Using HSE06 in the unnamed plane-wave code, candidates from 10 crystals that contain nitrogen are calculated one after another until one has a minimum direct gap of 3.8 eV, within 0.1 eV. The geometries come from an earlier relaxation with PBEsol. The candidates and their known mean atomic masses:

```json
[
  {"candidate": "Ta3Al3N8", "structure": "Pm", "mean atomic mass (u)": 52.6},
  {"candidate": "AlBN2", "structure": "Cm", "mean atomic mass (u)": 16.5},
  {"candidate": "ZrTlCuN2", "structure": "P-4m2", "mean atomic mass (u)": 77.4},
  {"candidate": "Sc4InN5", "structure": "I4/m", "mean atomic mass (u)": 36.5},
  {"candidate": "Sc4GaInN6", "structure": "Pm", "mean atomic mass (u)": 37.4},
  {"candidate": "AlBN2", "structure": "R3m", "mean atomic mass (u)": 16.5},
  {"candidate": "Y2AlGaN4", "structure": "R3m", "mean atomic mass (u)": 41.3},
  {"candidate": "Li2SeC2SN2", "structure": "Pm", "mean atomic mass (u)": 22.1},
  {"candidate": "ZrSn2N4", "structure": "Pm", "mean atomic mass (u)": 55.0},
  {"candidate": "BN", "structure": "wurtzite", "mean atomic mass (u)": 12.4}
]
```

The choice is guided by earlier results for crystals that contain nitrogen: where the mean atomic mass is higher, the minimum direct gap is mostly smaller.

AlBN2 (R3m) is run first and yields 5.3 eV. The result exceeds the target, so the search moves to a higher mean atomic mass: Li2SeC2SN2 (22.1 u) yields 5.3 eV. That is too high, so a crystal with a higher mean atomic mass is next: Sc4InN5, at 36.5 u. It gives 2.6 eV. Outcome: no match. The results and the search rule set a window for mean atomic mass from 22.1 u to 36.5 u. No untried candidate lies in the window. The closest result was 2.6 eV, for Sc4InN5.